**Dependence of the lattice parameter a of GaAlP2 (R3m) on pressure**

The aim is the pressure giving GaAlP2 (R3m) a lattice parameter a of 3.818 Å, within 0.004 Å, found by PBEsol calculations in VASP 6.6.1. Values exist only at 0, 1.5, 3 and 6 GPa, with no intermediate settings.

At 6 GPa the result is 3.779 Å. The result is too low, and because pressure usually shortens the lattice parameters, the correction points toward 1.5 GPa. The run there gives 3.836 Å. By a straight line through the two latest runs, the target lies at about 2.9 GPa, so 3 GPa is next, giving 3.816 Å. This is within the tolerance of the target, and the search ends.